**Finding the biaxial strain in the (110) plane that gives GaBi (zinc blende) its wanted maximum zone-centre phonon frequency without LO shift**

This search targets a maximum zone-centre phonon frequency without LO shift of 181.13 cm⁻¹, within 0.60 cm⁻¹, for GaBi (zinc blende). The variable is the biaxial strain in the (110) plane, and PBE calculations in VASP 6.6.1 supply each value. Runs are available at -3, -2, -1 and 0 % and at no other settings.

The first run, at 0 %, gives 168.65 cm⁻¹.

Because the opening run already sits at the end of the range and falls short of the target, the search can only continue in one direction. The next run uses -1 % and yields 173.62 cm⁻¹.

Still short of the target after a step in the right direction, the search proceeds to -2 % and finds 178.29 cm⁻¹.

Drawing a straight line through the two latest results puts the target near -2.6 %. At -3 %, the closest setting on offer, the result is 181.15 cm⁻¹.

With this result inside the tolerance, the search concludes.